# A search for a given density among crystals that contain tellurium

Using CP2K 2026.2 with LDA, candidates from 13 crystals that contain tellurium are calculated one by one until the density matches 5.24 g/cm³ within 0.10 g/cm³. Known in advance is the mean atomic mass of each candidate, as listed here:

```
candidate      structure  mean atomic mass (u)
Cd4TeSe3            Pmm2                101.77
Sc2GeTe2Se2         Imm2                 82.24
Cd6Te3Se2S          C2/m                103.94
Pb2TeSe           P4/mmm                155.24
Zn3Te2Se            C2/m                 88.39
Zn2TeS             P-4m2                 72.60
Ga2CuAgTe2SeS         P1                 84.64
Sn2TeSe             R-3m                111.00
Ga2Te2S              R3m                 85.34
Mg2TeSe              R3m                 63.80
Al2CdTe4             I-4                 96.68
Pb5Te3Se2           C2/m                157.67
GeSb4Te7           P-3m1                121.07
```

Among crystals that contain tellurium, earlier results show that a higher mean atomic mass mostly goes with a higher density. We use this to choose the next candidate.

The search begins with Ga2CuAgTe2SeS, whose density is 5.83 g/cm³. That is too high, so the next candidate should have a lower mean atomic mass: Zn2TeS, with 72.60 u. It gives 5.29 g/cm³. That is within the tolerance, so this crystal is the answer, found after two runs.